This brief searches 11 crystals of space group Fm-3m for a mean nearest-neighbour distance of 2.7955 Å within 0.0700 Å. Candidates are calculated one by one with PBE+D3(BJ) in Quantum ESPRESSO 7.5.

Listed below is the mean atomic mass of each candidate, known beforehand.

```
candidate  mean atomic mass (u)
Ba3Sb                     133.4
Li3Bi                      57.4
Cs2TeCl6                   67.3
LuAl2BiO6                  53.4
Cs3Bi                     151.9
Rb3Bi                     116.3
K3Bi                       81.6
Na3Sb                      47.7
KNaZn2F6                   30.7
Cs2TeBr6                   97.0
Rb3Sb                      94.5
```

The choice is guided by earlier results for crystals of space group Fm-3m: where the mean atomic mass is higher, the mean nearest-neighbour distance is mostly larger too.

1. The first candidate is Cs3Bi, with a mean nearest-neighbour distance of 4.0119 Å.
2. Too high, so the search moves to a lower mean atomic mass and takes K3Bi, with 81.6 u. The result is 3.6640 Å.
3. As the value is above the target, KNaZn2F6 is chosen next for its lower mean atomic mass of 30.7 u. It yields 2.1972 Å.
4. A linear estimate from the last two results places the target near a mean atomic mass of 51.5 u. The closest remaining candidate is LuAl2BiO6, at 53.4 u, which gives 2.0071 Å.
5. LuAl2BiO6 runs against the expected trend and moves away from the target. Other factors besides the mean atomic mass play a part. The search continues. As the value is below the target, Cs2TeCl6 is chosen next for its higher mean atomic mass of 67.3 u. It yields 2.8277 Å.

The result is close enough to the target, and the search among crystals stops here.